The task is to find, among 16 crystals that contain silicon, one whose effective hole mass is 1.328 mₑ, within 0.050 mₑ. Candidates are calculated one after another with rev-vdW-DF2 in VASP. For each candidate, the band gap from earlier calculations is listed here.

```
candidate        band gap (eV)
WSiP2O8 (Pm)              1.01
WSiSb2O8 (Pm)             1.96
SiAs2TeO8 (Pm)            1.59
SiS2 (P2_1/c)             2.88
Si3H (P-3m1)              0.87
SiS2 (P4_2/nmc)           1.54
WSiAs2O8 (Pm)             2.09
SiBr4 (P2_1/c)            3.77
SiGeP2 (R3m)              0.89
Mg2SiSnN4 (I-4)           2.06
SiGe3O8 (C2/m)            2.10
MgSi2GeO6 (R3)            2.96
Hf3Si3N8 (R-3m)           1.38
SiGeS4 (I4_1/a)           0.93
GeSiO3 (R-3)              2.83
SiCO4 (Cmmm)              2.10
```

We choose candidates with one rule in mind: in earlier results for crystals that contain silicon, those with a larger band gap mostly had a larger effective hole mass. For Si3H, the first crystal calculated, the effective hole mass is 0.309 mₑ. Because the result is too low, SiGe3O8 is calculated next. Its band gap of 2.10 eV is larger, and it yields 1.310 mₑ. This crystal meets the target, and the search ends after two runs.